The question here is at which share of O replaced by S the band gap of Y2O3 (Pbcn) reaches 2.032 eV, within 0.100 eV. We answer it with LDA calculations in CP2K 2026.2. All geometries were relaxed with PBEsol beforehand. Runs can only be done at the following settings: 0, 16.7, 50, 83.3 and 100 %.

The first result, at 0 %, is 4.186 eV. The first run already used the setting at one end of the range, and the result came out too high. That leaves only the settings on one side, so the next run uses 50 %, which gives 2.378 eV.

Right direction, but still short of the target. We continue to 83.3 % and get 2.081 eV. The target of 2.032 eV is met within the tolerance, and the search ends here.